To find the strain along [001] under uniaxial stress at which the maximum zone-centre phonon frequency without LO shift of ScInN2 (P4/mmm) is 484 cm⁻¹, within 2 cm⁻¹, I ran a series of calculations with PBE in SIESTA. Runs are possible only at 0, +1, +2 and +3 %, so that is the set of settings to choose from.

I started at 0 % and got 494 cm⁻¹.

Since the starting run sat at the extreme end of the range and its result was already too high, the search could only move the other way. I tried +2 % next and got 472 cm⁻¹.

Drawing a straight line through the last two results puts the target at roughly +0.9 %. The closest setting I could use was +1 %, and there the result was 483 cm⁻¹.

Since this lies within the tolerance, the search was complete after three runs.